The question considered here is which of 14 crystals of space group Pmmm has a volume per atom of 11.49 Å³, within 0.30 Å³. The volume per atom is calculated for one candidate at a time with PBEsol in VASP 6.6.1.

As a guide, the table below gives the mean atomic mass, which is known for every candidate:

<table>
<tr><th>candidate</th><th>mean atomic mass (u)</th></tr>
<tr><td>PtGe3S4</td><td>68</td></tr>
<tr><td>Al4NiCu3</td><td>45</td></tr>
<tr><td>Sc2AlGaN4</td><td>30</td></tr>
<tr><td>SnSiO4</td><td>35</td></tr>
<tr><td>Hf2NbWGe8</td><td>101</td></tr>
<tr><td>Al3InN4</td><td>31</td></tr>
<tr><td>LiYAgP2</td><td>53</td></tr>
<tr><td>Ti3NbGe4</td><td>66</td></tr>
<tr><td>MnGe3S4</td><td>50</td></tr>
<tr><td>LiLaCdAs2</td><td>82</td></tr>
<tr><td>Co3Pd</td><td>71</td></tr>
<tr><td>HfTi2TaO8</td><td>49</td></tr>
<tr><td>Tl2Pt10AsP</td><td>176</td></tr>
<tr><td>Nb2AlCu</td><td>69</td></tr>
</table>

For crystals of space group Pmmm, previous results indicate that the volume per atom is mostly larger where the mean atomic mass is higher. The choice of the next candidate is based on this trend.

The first calculation concerns LiYAgP2, and the result is 16.66 Å³. The value lies above the target. The search therefore turns to Sc2AlGaN4, whose mean atomic mass of 30 u is lower, and obtains 10.20 Å³. According to a linear estimate, a mean atomic mass of approximately 35 u should meet the target. The nearest of the remaining crystals is SnSiO4, whose mean atomic mass is 35 u, and the calculation gives 10.15 Å³. The result for SnSiO4 moved away from the target, contrary to the rule of thumb. The mean atomic mass is therefore not the only factor, and the search continues. A higher mean atomic mass is called for, as the last value was too low. For HfTi2TaO8, with a mean atomic mass of 49 u, the calculation gives 11.29 Å³. Its value lies within the tolerance, and this crystal is accordingly the one that was sought. The search required four runs.